Exercise: which of 13 crystals that contain aluminium has a density of 5.124 g/cm³, within 0.200 g/cm³? The density is calculated one candidate at a time with SevenNet-0 in SevenNet 0.13.0.

Known values of the mean atomic mass for the candidates are as follows.

```json
[
  {"candidate": "Y3AlInN5", "structure": "Imm2", "mean atomic mass (u)": 47.86},
  {"candidate": "Al4Bi2SbP", "structure": "P3m1", "mean atomic mass (u)": 84.83},
  {"candidate": "AlGaIn2As2P2", "structure": "Pm", "mean atomic mass (u)": 67.27},
  {"candidate": "AlGa3As3N", "structure": "Pm", "mean atomic mass (u)": 59.37},
  {"candidate": "AlPO4", "structure": "P6_422", "mean atomic mass (u)": 20.33},
  {"candidate": "Al2CS", "structure": "R3m", "mean atomic mass (u)": 24.51},
  {"candidate": "AlCu2Ag", "structure": "F-43m", "mean atomic mass (u)": 65.49},
  {"candidate": "Al2NiCuPt", "structure": "P3m1", "mean atomic mass (u)": 74.26},
  {"candidate": "ScAl3N4", "structure": "Pm-3m", "mean atomic mass (u)": 22.74},
  {"candidate": "GaAl3N4", "structure": "Cm", "mean atomic mass (u)": 25.84},
  {"candidate": "CaZrAl2O6", "structure": "P4/mmm", "mean atomic mass (u)": 28.13},
  {"candidate": "AlIn2Sb3", "structure": "P3m1", "mean atomic mass (u)": 103.65},
  {"candidate": "Al3Ga3In2N8", "structure": "Cm", "mean atomic mass (u)": 39.49}
]
```

Among crystals that contain aluminium, a higher mean atomic mass mostly goes with a higher density, according to earlier results. The search uses this rule.

Start with Al4Bi2SbP. The result is 4.855 g/cm³. This is too low, so a crystal with a higher mean atomic mass is tried next: AlIn2Sb3, whose mean atomic mass is 103.65 u. It gives 5.015 g/cm³. The result meets the target of 5.124 g/cm³, so this is the crystal that was looked for.